Which biaxial strain in the (111) plane yields a band gap of 2.080 eV (within 0.003 eV) for ZnS (zinc blende)? We answer with LDA calculations in CP2K 2026.2. Only -1, -0.5, 0, +0.5 and +1 % are available as settings for the runs.

We start at 0 % and obtain 2.062 eV. The result lies below the target. To find the direction, we run at +1 %, which yields 1.936 eV. We reverse direction and run at -0.5 %, which gives 2.073 eV. The last step went the right way but not far enough, so we go on to -1 %. It gives 2.081 eV. This meets the target: at -1 %, the value is 2.081 eV, close enough to 2.080 eV after four runs.